Which of these 8 crystals with the rock-salt structure reaches a Fermi velocity of 9.7 ×10⁵ m/s, to within 0.3 ×10⁵ m/s? To find out, we run LDA calculations in Quantum ESPRESSO 7.5, one crystal after another. The structures used here were relaxed beforehand with PBEsol.

To guide the choice, here is the known mean atomic mass of each candidate.

```
candidate,mean atomic mass (u)
CrC,32.0
TiN,30.9
NiS,45.4
CrN,33.0
HfN,96.2
ZrN,52.6
InAs,94.9
NbN,53.5
```

For crystals with the rock-salt structure, earlier calculations suggest that mean atomic mass and Fermi velocity tend to rise together. The choice of the next candidate follows this trend. For CrC, the first candidate, we get 2.9 ×10⁵ m/s. Below target. Going to a higher mean atomic mass, we calculate HfN (96.2 u) and get 11.0 ×10⁵ m/s. Above target. Going to a lower mean atomic mass, we calculate InAs (94.9 u) and get 8.6 ×10⁵ m/s. This is where the search stops. Judging by the results and the guiding rule, a matching crystal would have a mean atomic mass somewhere between 94.9 u and 96.2 u. Among the candidates not yet tried, none lies there. The closest result so far is 8.6 ×10⁵ m/s, for InAs.